# Screening crystals of space group R3m for a wanted value of effective hole mass

The task is to pick from 12 crystals of space group R3m one whose effective hole mass is 0.919 mₑ, to within 0.050 mₑ. I run LDA calculations in CP2K for one candidate after another. The table below shows the band gap for every candidate, taken from earlier calculations.

```
candidate,band gap (eV)
Mg3Cd2Se2S3,1.6
GaInCdO4,0.6
AlGa2In2P5,0.8
Mg3Cd5Te6Se2,0.6
Mg5Se2S3,2.4
Sc3InSe3S3,1.0
Mg4TeSe3,1.3
ScBi2SbTe6,0.4
HgPb3Se4,0.3
Al4Sb3As,0.5
BAsN2,1.2
Y2Al2GaN5,1.9
```

I choose using a trend from earlier results for crystals of space group R3m: where the band gap is larger, the effective hole mass is mostly larger as well.

I start with Y2Al2GaN5, whose effective hole mass comes out as 1.851 mₑ. The result is above the target. Next I try GaInCdO4, whose band gap is smaller (0.6 eV), and obtain 0.888 mₑ. That matches the target of 0.919 mₑ within the tolerance, so I stop here.